### Which of the crystals of space group R3m that contain phosphorus has the wanted minimum optical phonon frequency

The task is to find, among 8 crystals of space group R3m that contain phosphorus, one with a minimum optical phonon frequency of 33.0 cm⁻¹ within 1.0 cm⁻¹. Each candidate is calculated in turn with PET-OMAD-S in UPET. For all candidates, the mean atomic mass is given below:

| candidate | mean atomic mass (u) |
|---|---|
| Al4SbAs2P | 51.31 |
| B5As2P3 | 29.68 |
| ScGaAsP | 55.14 |
| Al4As2PN | 37.84 |
| In4SbAs2P | 95.23 |
| TiCdP2 | 55.56 |
| In5As2PN2 | 78.29 |
| Ga4SbAs2P | 72.68 |

Among crystals of space group R3m that contain phosphorus, a higher mean atomic mass has mostly gone with a lower minimum optical phonon frequency in earlier results, so the search uses this as a guide. For ScGaAsP, the first candidate, the calculation gives 44.9 cm⁻¹. To bring the value down, Ga4SbAs2P is taken next, since its mean atomic mass is higher (72.68 u). The result is 41.8 cm⁻¹. Too high. Next is In5As2PN2, chosen for its higher mean atomic mass of 78.29 u, and it gives 23.2 cm⁻¹. Based on the results so far and the search rule, the mean atomic mass of the wanted crystal should lie between 72.68 u and 78.29 u. None of the untried candidates has a value there, so the search stops without a result. The closest value, 41.8 cm⁻¹, belongs to Ga4SbAs2P.